**Determination of the share of O replaced by S that yields a prescribed lattice parameter a in ZnAg2SiO4 (Pc)**

A sequence of runs with r2SCAN in VASP 6.6.1 is carried out to identify the share of O replaced by S at which the lattice parameter a of ZnAg2SiO4 (Pc) equals 5.802 Å within 0.050 Å. The settings considered here are restricted to 0, 25, 62.5, 87.5 and 100 %.

At 87.5 %, a value of 6.361 Å is obtained. The value is too high. To determine which way the setting should be changed, a further run is performed at 62.5 %, which gives 6.031 Å. The change was in the correct direction but insufficient. A run further on, at 25 %, yields 5.798 Å. This lies within the tolerance, and the search was concluded after three runs. Interpolated between the calculated points, exactly 5.802 Å would be obtained at approximately 25.6 %.

All runs described above are listed in the table below in the order in which they were performed.

| share replaced (%) | a (Å) |
|---|---|
| 87.5 | 6.361 |
| 62.5 | 6.031 |
| 25 | 5.798 |